The aim is a volume per atom of 11.651 Å³ for TiO2 (Pnma), within 0.020 Å³, by changing the biaxial strain in the (100) plane. Each setting was calculated with PBEsol, using VASP. Keep in mind that we can only run the calculations at -1.2, 0, +1.2 and +2.4 %, so the answer has to be one of those settings.

At 0 %, the starting point, the result is 11.301 Å³. The current result is too low, and stretching a crystal usually gives it more volume. Putting those two together, the next setting to try was +2.4 %. It gave 11.645 Å³. That is within the tolerance, so the search stops here.